# How I found the biaxial strain in the (0001) plane for a chosen density in C (P6_3/mmc)

To find the biaxial strain in the (0001) plane that brings the density of C (P6_3/mmc) to 2.35 g/cm³ (within 0.01 g/cm³), I ran a series of LDA calculations in GPAW 26.7.0. Runs are only possible at -1, -0.5, 0, +0.5 and +1 %, so I'll stick to those.

At +1 % the first calculation gives 2.28 g/cm³. The result so far is too low, and stretching a crystal usually lowers its density. That points to +0.5 %, and the run there gave 2.30 g/cm³. The change was in the right direction, just too small, so the next run was at -0.5 %, which gives 2.35 g/cm³. That falls inside the tolerance, and the search took three runs in total.